I looked for the pressure at which the linear thermal expansion coefficient at 300 K of Mg2Ge (antifluorite) hits 11.21 ×10⁻⁶/K (tolerance 0.20 ×10⁻⁶/K), using PBEsol in Quantum ESPRESSO. Runs are only available at 0, 1.5, 3 and 4.5 GPa.

The first run, at 0 GPa, gives 15.49 ×10⁻⁶/K. The value from the first run, at the edge of the available settings, is too high. That leaves one direction only, and 1.5 GPa gives 13.80 ×10⁻⁶/K. Drawing a straight line through the last two results gives about 3.8 GPa. At 4.5 GPa, the closest setting, the result is 11.34 ×10⁻⁶/K. That meets the target of 11.21 ×10⁻⁶/K within the tolerance, so no further runs are needed.